At which pressure does the minimum direct gap of ZnSe (zinc blende) reach 1.13 eV, within 0.01 eV? Calculations with PBEsol+SOC in VASP answer this. Calculations are available only at the following settings: 0, 0.5, 1 and 2 GPa.

The first run, at 2 GPa, gives 1.22 eV.

Starting at an extreme setting gave a value above the target. The remaining candidates therefore all lie on one side, and 0.5 GPa is tried next. The result is 1.13 eV.

Here the result meets the tolerance, and the search ends.